### Setting the volume per atom of AlPt (P2_13) by varying the pressure

Which pressure gives AlPt (P2_13) a volume per atom of 15.153 Å³, within 0.030 Å³? We address this with EAM calculations in LAMMPS. Calculations are available only at 0, 1.5, 3 and 6 GPa.

Our first run uses 0 GPa and returns 15.307 Å³.

The result to date is too high. The next step follows from the fact that pressure lowers the volume per atom. Setting 3 GPa gives 15.012 Å³.

Fitting a straight line to the last two points gives roughly 1.6 GPa. The nearest setting we can use is 1.5 GPa. It returns 15.154 Å³.

The search is complete after three runs, as this result lies within the tolerance.